## Finding a crystal with a given density among crystals of two elements

Among 11 crystals of two elements, we looked for a crystal whose density came to 5.0 g/cm³, to within 0.1 g/cm³, running rSCAN in VASP for one candidate at a time. We already had the mean atomic mass for each candidate, as the table below shows.

| candidate | structure | mean atomic mass (u) |
|---|---|---|
| BeTe | zinc blende | 68 |
| TbS | rock salt | 95 |
| InP | zinc blende | 73 |
| SiO2 | rutile | 20 |
| MnO | zinc blende | 35 |
| CrN | WC type | 33 |
| LaAg | CsCl type | 123 |
| PbTe | rock salt | 167 |
| TiCd | P4/nmm | 80 |
| SnSe2 | CdI2 type | 92 |
| CoO | CsCl type | 37 |

For crystals of two elements, earlier results suggested that when the mean atomic mass was higher, the density was mostly higher too. That steered the choice. The search began with MnO, at 4.3 g/cm³. It was too low, so we went for a crystal with a higher mean atomic mass. That was BeTe, at 68 u, and it came out at 5.0 g/cm³. So this crystal was the one, and the search ended.